Screening films with (110) faces that contain oxygen for a target ionisation energy

Aim: a crystal among 12 films with (110) faces that contain oxygen with an ionisation energy of 4.858 eV, within 0.100 eV. Method: r2SCAN in the unnamed plane-wave code, one candidate at a time.

Known values of the mean nearest-neighbour distance, from earlier calculations, for each candidate:

| candidate | crystal structure | film | mean nearest-neighbour distance (Å) |
|---|---|---|---|
| ScTaO4(110) | P2/c | 7.3 Å | 1.88 |
| Ba2YNbO6(110) | Fm-3m | 8.9 Å | 2.15 |
| Ag2O3(110) | Fdd2 | 16.2 Å | 1.98 |
| SnO2(110) | Pbcn | 7.3 Å | 2.00 |
| Th5Si5Se4O16(110) | – | 13 Å, Se at the surface | 1.85 |
| ZnCdO2(110) | – | 9 Å, Cd at the surface | 2.16 |
| SnSiO4(110) | C222_1 | 15.3 Å | 1.68 |
| LaNbO4(110) | C2/c | 9.8 Å | 1.95 |
| HfO2(110) | Pca2_1 | 10.9 Å | 2.04 |
| AlWO4(110) | C2/m | 9.7 Å | 1.86 |
| MgZn4O5(110) | I4/mmm | 6.4 Å | 2.11 |
| IrO2(110) | I4_1/amd | 5.5 Å | 1.86 |

I guide the choice by a trend seen in earlier results for films with (110) faces that contain oxygen: those with a larger mean nearest-neighbour distance mostly have a lower ionisation energy.

The first candidate is Ag2O3(110), which gives 6.370 eV. With the result above the target, I go to a larger mean nearest-neighbour distance and calculate ZnCdO2(110) (2.16 Å). It gives 4.888 eV. This crystal is the one I was looking for, so the search ends here.